This section determines the biaxial strain in the (100) plane at which Si3Ge3N8 (Pm) attains a strain normal to the plane of −1.943 %, within 0.200 %, using MACE-MPA-0 calculations carried out in MACE 0.3.16. Calculations are available at -2.4, -1.2, +1.2 and +2.4 % and at no other settings.

The first run, at −1.2 %, gives 0.980 %. The value so far is too high. Since a crystal that is stretched in a plane usually gets thinner across it, the next setting is +2.4 %, which gives −1.867 %. With this result inside the tolerance, the search stops here, having taken two runs.